## Si2GeN4 (P2_1/m): finding the biaxial strain in the (001) plane that gives the wanted mean nearest-neighbour distance

At which biaxial strain in the (001) plane does the mean nearest-neighbour distance of Si2GeN4 (P2_1/m) come to 1.7683 Å, within 0.0010 Å? We run PET-OMat-S calculations in UPET to find out. We restrict the search to -3, -1.5, 0, +1.5 and +3 %, since the setup allows runs at these settings only.

We start at 0 % and get 1.7570 Å. The current value is too low, and stretching a crystal usually moves its atoms apart. The next run therefore uses +3 % and returns 1.7688 Å. This is within the tolerance, so the search ends. By interpolation, the setting for exactly 1.7683 Å is about +2.87 %.